## Searching among crystals that contain gallium for a prescribed elastic constant C11

Calculations with PET-OMAD-S in UPET 0.3.1 are performed on one candidate at a time to find which of 13 crystals that contain gallium has an elastic constant C11 of 81 GPa, within 7 GPa.

Values of the mean nearest-neighbour distance are available from earlier calculations for all candidates and are collected in the table below.

| candidate | structure | mean nearest-neighbour distance (Å) |
|---|---|---|
| KGaCuAs2 | P-4m2 | 2.637 |
| GaInAsP3 | P3m1 | 2.409 |
| Al2GaSb3 | P3m1 | 2.654 |
| AlGa2As3 | P3m1 | 2.453 |
| GaBSbN3 | P3m1 | 1.800 |
| MgGa2GeN4 | I-4 | 1.920 |
| Ga4AsN3 | P-43m | 2.054 |
| SrGaSiH | P3m1 | 2.101 |
| Sr6GaP5 | P6_3/mcm | 2.749 |
| GaIr2Sn | P-6m2 | 2.591 |
| YGaN2 | P-4m2 | 2.064 |
| GaAgTeSe | P3m1 | 2.752 |
| ZnAlGaSe4 | I-4 | 2.416 |

Earlier results indicate that, within crystals that contain gallium, the elastic constant C11 mostly falls as the mean nearest-neighbour distance rises: those with a larger mean nearest-neighbour distance have a lower elastic constant C11. The search was directed on this basis. Calculation of YGaN2 as the first candidate yields 241 GPa. The result lies above the target. Accordingly, GaAgTeSe, whose mean nearest-neighbour distance of 2.752 Å is larger, is calculated next and gives 81 GPa. The target of 81 GPa is reached within the tolerance, and the search was completed after two runs with this crystal.